The question is: what pressure brings the change in volume per atom of SrS (rock salt) to -7.87 %, to within 0.50 %? The calculations use r2SCAN in VASP 6.6.1. Only the following settings can be used in a run: 2, 4, 6 and 8 GPa.

Run 1 is at 8 GPa and gives -11.16 %. The result of the first run, made at the edge of the range of settings, was below the target. This leaves settings on one side only. Of these, 6 GPa is run next, with the result -8.93 %. The last step went the right way but not far enough. The next run is further on, at 4 GPa. It gives -6.40 %. Settings 4 GPa and 6 GPa bracket the target of -7.87 %, yet both results lie outside the tolerance, and no setting exists between them. The best available result is therefore -8.93 %, obtained with 6 GPa. Drawing a straight line between the two results gives about 5.2 GPa as the point where the target would be reached.